### Finding the share of Ti replaced by Hf that gives Ba2SrTi3O9 (Cmmm) a target density

For Ba2SrTi3O9 (Cmmm) we ask which share of Ti replaced by Hf gives a density of 5.674 g/cm³ within 0.100 g/cm³. The answer comes from a series of PBE calculations carried out in GPAW. Only 0, 33.3, 66.7 and 100 % can be chosen as settings for a run.

The starting run at 100 % comes out at 7.814 g/cm³. With the first run at one end of the range giving too high a value, the search can only continue toward the other end. The next step is 33.3 %, which yields 6.412 g/cm³. We moved in the right direction, just not far enough. The next run, at 0 %, gives 5.617 g/cm³. This matches the target of 5.674 g/cm³ within the tolerance, so the search stops after three runs. An interpolation between the runs puts exactly 5.674 g/cm³ at roughly 2.4 %.

Here are the runs from this section once more, in the order in which they were done.

| share replaced (%) | density (g/cm³) |
|---|---|
| 100 | 7.814 |
| 33.3 | 6.412 |
| 0 | 5.617 |